# Finding a crystal with a given lattice parameter a among crystals with the Heusler structure

A crystal with a lattice parameter a of 7.896 Å, within 0.060 Å, was sought among 9 crystals with the Heusler structure. The lattice parameter a was calculated for one candidate after another with r2SCAN in VASP 6.6.1. Below, each candidate is given with its mean atomic mass, which was known in advance.

```
candidate  mean atomic mass (u)
Ru2SiAs                   76.29
FeCo2Pb                   95.23
Ca2AuSb                   99.72
Ca2AuBi                  121.53
MnAg2Si                   74.69
Ca2AuP                    77.03
Ca2AuAs                   88.01
Ca2AuN                    72.78
Sr2AuSb                  123.49
```

Among crystals with the Heusler structure, earlier results indicate that the lattice parameter a is mostly larger where the mean atomic mass is higher. This served as a guide in the search.

The first candidate taken was Ru2SiAs, and its lattice parameter a came out as 5.988 Å. Too low, so the search moved to a higher mean atomic mass, choosing Sr2AuSb at 123.49 u. It gave 7.890 Å. This crystal is therefore the one that was looked for, and the search was ended there.